This search covers 11 crystals that contain selenium. The target is a formation energy of −0.602 eV/atom, within 0.020 eV/atom, calculated with PET-MAD-S 1.6+D3(BJ) in UPET 0.3.1 for one candidate at a time.

From earlier calculations, the candidates have the following values of mean nearest-neighbour distance.

```
candidate    structure  mean nearest-neighbour distance (Å)
BiPTe2Se           R3m                                2.857
GeSnSe2S2           Pm                                2.520
Ga4Te2SeS         P3m1                                2.482
GeSnSe3S            Pm                                2.572
Bi3SbTe3Se3         Pm                                2.927
BiAsTe2Se          R3m                                2.912
Ga3InSe3S         P3m1                                2.471
In3TeSeS            Cm                                2.620
Sb2TeSeS          P2/m                                2.799
Na4SrSe2F2      P4/mmm                                2.494
Cd5PbSe3S3          Cm                                2.575
```

The choice is guided by earlier results for crystals that contain selenium: in these, a larger mean nearest-neighbour distance mostly accompanies a higher formation energy. The search begins with Bi3SbTe3Se3. Its formation energy is calculated as −0.307 eV/atom. The result exceeds the target, so the search turns to a smaller mean nearest-neighbour distance. With Sb2TeSeS, whose mean nearest-neighbour distance is 2.799 Å, the value is −0.199 eV/atom. Against the rule of thumb, Sb2TeSeS lies further from the target. Other factors besides the mean nearest-neighbour distance evidently play a part, and the search goes on. Since the result is too high, In3TeSeS is chosen next for its smaller mean nearest-neighbour distance of 2.620 Å. The result is −0.615 eV/atom. This matches the target of −0.602 eV/atom within the tolerance, so the search is complete.